### The band gap across crystals of three elements: locating a target value

Which of 11 crystals of three elements has a band gap of 1.263 eV (tolerance 0.100 eV)? Candidates are evaluated sequentially with r2SCAN+D3(BJ)-ATM in the unnamed code. From earlier calculations, the candidates have the following formation energies:

| candidate | formation energy (eV/atom) |
|---|---|
| Mo3SnS8 (Imm2) | -0.71 |
| TaSnS4 (P2/m) | -0.88 |
| LiGaSe2 (I-42d) | -1.06 |
| NbAsO4 (P-1) | -2.20 |
| GaInSe2 (R3m) | -0.65 |
| ZnSn3O4 (P-1) | -1.34 |
| Nb2AsP (Imm2) | -0.98 |
| ZrTiO4 (I-4m2) | -3.50 |
| W2MoGe6 (C222) | 0.09 |
| ScAlO3 (R3c) | -3.58 |
| MgGeBi2 (I-42d) | 0.06 |

Earlier results for crystals of three elements show that a higher formation energy mostly accompanies a smaller band gap. This trend guides the choice of candidates.

1. For W2MoGe6, the first candidate, the calculated band gap is 0.000 eV.
2. The last value lies below the target. Moving to a lower formation energy, TaSnS4 (-0.88 eV/atom) is calculated, and 0.000 eV is obtained.
3. The result is too low. Next is a crystal with a lower formation energy: NbAsO4, with -2.20 eV/atom. It gives 2.608 eV.
4. The last two points, taken as linear, give a formation energy of about -1.52 eV/atom for the target. The nearest remaining candidate, ZnSn3O4 with -1.34 eV/atom, gives 1.196 eV.

This is the crystal that was sought, and the search ends.